For Zn2SnO4 (spinel), we are looking for the share of Zn replaced by Mg that gives a Young's modulus of 167 GPa within 2 GPa. Each run is an r2SCAN+D3(BJ)-ATM calculation in the unnamed plane-wave code. We can carry out the calculations at 0, 25, 50, 75 and 100 %, and at no other settings.

We started at 75 % and got 178 GPa. Since the value is too high and one run can't show the direction, we checked 100 % as well, which gives 190 GPa. A straight line through the last two runs reaches the target at about 52 %. The nearest setting we can use is 50 %, which gives 167 GPa. With that inside the tolerance, we can stop. The search used three runs altogether.